Runs with MACE-MPA-0 in MACE are used to find the biaxial strain in the (001) plane at which SiGe3 (P-4m2) reaches a density of 4.487 g/cm³. A deviation of up to 0.010 g/cm³ is accepted. We can run at -3, -1.5, 0, +1.5 and +3 %. No other settings are possible.

The search begins with a run at -1.5 %, which gives 4.622 g/cm³.

So far the result is too high. Since stretching a crystal usually lowers its density, the next run uses +1.5 %. The result is 4.481 g/cm³.

This result meets the target. The search stops after two runs.